**Which biaxial strain in the (100) plane gives Si2GeSn3N8 (Pm) the wanted volume per atom**

Runs with PBE in VASP were used to locate the biaxial strain in the (100) plane at which the volume per atom of Si2GeSn3N8 (Pm) equals 14.17 Å³ to within 0.01 Å³. Runs are restricted to the following settings: 0, +0.5, +1 and +1.5 %.

The first run, at +0.5 %, gives 14.09 Å³. So far the value is too low. The next setting follows from the fact that stretching a crystal usually gives it more volume, which points to +1 %. Its result is 14.16 Å³. The value is acceptably close to 14.17 Å³, so no further runs are needed.